Sought is a crystal among 13 crystals of two elements whose longitudinal speed of sound lies within 0.3 km/s of 8.5 km/s. Calculations use optB86b-vdW in VASP, one candidate after another.

The mean atomic mass of each candidate is already known:

| candidate | structure | mean atomic mass (u) |
|---|---|---|
| AlN | rock salt | 20 |
| AlRh7 | Fm-3m | 93 |
| AlN | zinc blende | 20 |
| YP | rock salt | 60 |
| CaPd | CsCl type | 73 |
| AlAs | zinc blende | 51 |
| CuIr | P4/mmm | 128 |
| TaC | zinc blende | 96 |
| Al2Ni | antifluorite | 38 |
| NiCu2 | fluorite | 62 |
| YBi | rock salt | 149 |
| LiGa | Fd-3m | 38 |
| CrN | I4/mmm | 33 |

Since earlier results for crystals of two elements mostly pair a higher mean atomic mass with a lower longitudinal speed of sound, this trend directs the search.

Starting with YBi, the result is 3.6 km/s. Below the target: a lower mean atomic mass is needed, and CaPd, at 73 u, gives 4.0 km/s. The result lies below the target, so AlN (rock salt), whose mean atomic mass is lower at 20 u, is tried. It gives 11.7 km/s. That is too high, so a crystal with a higher mean atomic mass comes next: NiCu2, with a mean atomic mass of 62 u. It gives 4.2 km/s. That is too low, so a crystal with a lower mean atomic mass comes next: CrN, with a mean atomic mass of 33 u. It gives 8.6 km/s. The search therefore ends here, after five runs, with the crystal that reaches 8.5 km/s.